Finding the strain along [100] under uniaxial stress that gives MgSiN2 (Pna2_1) a set minimum direct gap

The task was to find the strain along [100] under uniaxial stress that brought the minimum direct gap of MgSiN2 (Pna2_1) to 4.39 eV, within 0.01 eV. Calculations were done with PBEsol in Quantum ESPRESSO. Only the settings 0, +1, +2 and +3 % were accessible to the calculations.

The first run, at +3 %, gave 4.33 eV.

With the first run at one end of the range and its value too low, the remaining settings all lay on one side. We ran +1 % next and obtained 4.45 eV.

A straight line through the last two runs reached the target at about +2.0 %. The nearest available setting was +2 %, which gave 4.39 eV.

That result lay close enough to the target of 4.39 eV, so no further runs were made.